Selection of a crystal by minimum direct gap from crystals that contain nitrogen

Among 13 crystals that contain nitrogen, a crystal with a minimum direct gap of 2.129 eV, within 0.100 eV, was sought by calculating the minimum direct gap of one candidate after another with G0W0@PBE in VASP. All calculations start from geometries that had been relaxed with PBEsol. The table below gives the known mean atomic mass of every candidate.

| candidate | mean atomic mass (u) |
|---|---|
| Al2GaN3 (Immm) | 27.6 |
| Sc5InN6 (P4/mmm) | 35.3 |
| Y2AlBN4 (Pm) | 34.0 |
| Sc2AlGaN4 (P4/mmm) | 30.3 |
| CaMg2N2 (P-3m1) | 23.3 |
| Al2GaBN4 (P3m1) | 23.8 |
| Sc3GaN4 (Pmmm) | 32.6 |
| Sc3InN4 (P-6m2) | 38.2 |
| CaLiN (Pnma) | 20.3 |
| TiSiN2O (Cc) | 24.0 |
| Sc3AlIn2N6 (P3m1) | 39.6 |
| ScAl2GaN4 (P-42m) | 28.1 |
| Y2GaN3 (P3m1) | 48.3 |

For crystals that contain nitrogen, earlier calculations indicate that the minimum direct gap is mostly smaller where the mean atomic mass is higher. The search made use of this.

1. The initial candidate, Sc3AlIn2N6, has a calculated minimum direct gap of 2.324 eV.
2. Too high a value calls for a higher mean atomic mass, so Y2GaN3, with 48.3 u, follows and gives 2.068 eV.

This crystal is therefore the one that was sought, and the search ended there.